Screening antimony-doped crystals by maximum gap near the Fermi level

Among 10 antimony-doped crystals, the search looks for a maximum gap near the Fermi level of 0.60 eV, within 0.05 eV. Each candidate receives its own calculation with r2SCAN in the unnamed plane-wave code.

Each candidate already has a calculated distance to the site's neighbours from earlier work, listed here:

| candidate | crystal structure | defect | mean distance to neighbours (Å) |
|---|---|---|---|
| GeBi2O5 | Cmc2_1 | Sb-doped, cell of 32 atoms | 1.9794 |
| GeNi2O4 | spinel | Sb-doped, cell of 28 atoms | 2.2400 |
| Ba4Se3S5 | P1 | Sb-doped, cell of 36 atoms | 2.5423 |
| MgZnSiGeO6 | R3 | Sb-doped, cell of 40 atoms | 2.2980 |
| CdPb4Te5 | I4/m | Sb-doped, cell of 40 atoms | 3.0953 |
| ZnSiP2 | I-42d | Sb-doped, cell of 40 atoms | 2.6751 |
| MnBi2Se4 | C2/m | Sb-doped, cell of 28 atoms | 3.1399 |
| CuPN2 | I-42d | Sb-doped, cell of 40 atoms | 1.9624 |
| HgTe | P3_221 | Sb-doped, +2.25% biaxial strain in the (0001) plane, cell of 24 atoms | 2.7101 |
| CuCSN | R3m | Sb-doped, cell of 32 atoms | 2.0841 |

In earlier results for antimony-doped crystals, the maximum gap near the Fermi level is mostly smaller when the distance to the site's neighbours is larger. The candidates are chosen with this in mind.

A calculation for Sb-doped CdPb4Te5, the first candidate, gives a maximum gap near the Fermi level of 0.23 eV. The value is too low, so Sb-doped HgTe, with a smaller distance to the site's neighbours of 2.7101 Å, comes next and gives 0.63 eV. This matches the target of 0.60 eV, and the search ends after two runs.